Which biaxial strain in the (100) plane gives W2Mo2TeSe7 (Cm) a mean nearest-neighbour distance of 2.547 Å, within 0.001 Å? Runs with r2SCAN+rVV10 in the unnamed plane-wave code settle the question. Calculations are available only at the following settings: -0.75, 0, +0.75 and +1.5 %.

The run at +1.5 % comes first and gives 2.552 Å.

Because stretching a crystal usually moves its atoms apart and the value so far is too high, 0 % is the setting to try next. It gives 2.542 Å.

The last two runs, joined by a straight line, meet the target at about +0.75 %. The run at +0.75 %, the nearest available, gives 2.547 Å.

The target of 2.547 Å is thus met within the tolerance, and the search stops here.